A target formation energy among crystals that contain hafnium

Which of 11 crystals that contain hafnium has a formation energy of −1.8733 eV/atom, within 0.1000 eV/atom? We calculate the formation energy candidate by candidate with LDA in VASP. Before the search starts, we list the mean nearest-neighbour distance of each candidate from earlier calculations.

| candidate | mean nearest-neighbour distance (Å) |
|---|---|
| MgHfN2 (P3m1) | 2.05 |
| SrCaHf2O6 (Amm2) | 2.09 |
| HfSi2O6 (C222) | 1.65 |
| MgHfSb2 (R-3m) | 2.88 |
| HfTiO4 (P2/c) | 1.93 |
| Zr2HfMoSi4 (Pm) | 2.53 |
| Mg2HfPbO6 (Amm2) | 1.96 |
| Hf2Al3Rh (R-3m) | 2.68 |
| SrHf2PbO6 (Fm-3m) | 2.20 |
| Hf3Cu4Ge2 (P-62m) | 2.48 |
| Zr2Hf3N5 (R-3m) | 2.23 |

Among crystals that contain hafnium, a larger mean nearest-neighbour distance mostly goes with a higher formation energy, according to earlier results. We use this to pick the next candidate.

The search opens with HfSi2O6. Its formation energy is −3.2666 eV/atom.

Too low. Next comes MgHfN2, with a larger mean nearest-neighbour distance of 2.05 Å. We obtain −1.7214 eV/atom.

A straight line through the last two results puts the target at a mean nearest-neighbour distance of about 2.01 Å. Among the remaining candidates Mg2HfPbO6 comes nearest (1.96 Å), and it gives −2.3465 eV/atom.

The search ends here without a match. The results so far and the search rule place the wanted mean nearest-neighbour distance between 1.96 Å and 2.05 Å, but none of the untried candidates falls in that range. The closest value comes from MgHfN2, at −1.7214 eV/atom.